Strain normal to the plane of Zn2CdHg2S5 (Imm2) as a function of biaxial strain in the (010) plane

The biaxial strain in the (010) plane is sought at which the strain normal to the plane of Zn2CdHg2S5 (Imm2) comes to 1.3 %, to within 0.1 %. Runs use PET-MAD-S 1.6 with UPET. The entries for this crystal cover -1.5, -0.75, +0.75 and +1.5 % and no other settings.

A first calculation at +1.5 % yields -1.3 %. The value so far is too low. Since a crystal that is stretched in a plane usually gets thinner across it, the next run uses +0.75 %, which gives -0.7 %.

Drawing a straight line through the last two runs puts the target near -1.75 %. The closest available setting is -1.5 %, which gives 1.3 %. This satisfies the tolerance. No more settings are tried.